### Searching among crystals of space group P6_3/mmc for a target band gap

Task: among 15 crystals of space group P6_3/mmc, find one with a band gap of 0.76 eV to within 0.07 eV. Candidates are calculated one after another with LDA (VWN) in FLEUR MaX-R8.1. Before these calculations, all structures had been relaxed with PBEsol. For guidance, the mean atomic mass of each candidate, already known:

| candidate | mean atomic mass (u) |
|---|---|
| SbTe | 124.7 |
| LiAg3 | 82.6 |
| BaAuSb | 152.0 |
| Mg3Ag | 45.2 |
| LiTaSe2 | 86.5 |
| LiNbO2 | 33.0 |
| LiTaS2 | 63.0 |
| Li3Sb | 35.6 |
| Ir2CS | 107.1 |
| WB2 | 68.5 |
| Ta3AlC2 | 99.0 |
| LiTaTe2 | 110.8 |
| CuScO2 | 35.1 |
| YN | 51.5 |
| LiBC | 9.9 |

In earlier results for crystals of space group P6_3/mmc, those with a higher mean atomic mass mostly showed a smaller band gap. So we lean on the mean atomic mass when choosing.

LiTaTe2 goes first and gives 0.56 eV.

Too low, so we chose Ta3AlC2, with a lower mean atomic mass of 99.0 u. It gives 0.00 eV.

The result for Ta3AlC2 goes against the guide, so there is more at play than mean atomic mass. We keep going. Since the value falls short of the target, the next candidate should have a lower mean atomic mass. This is YN, at 51.5 u, which yields 0.59 eV.

Linear estimate: a mean atomic mass of about 37.8 u. The nearest remaining candidate is Li3Sb at 35.6 u, which gives 0.44 eV.

That went the wrong way for Li3Sb. Mean atomic mass clearly isn't the whole story, but the search goes on. Since the value is too low, I pick LiBC, whose mean atomic mass is lower at 9.9 u. Result: 0.79 eV.

So this crystal is the one the search was after. Done after five runs.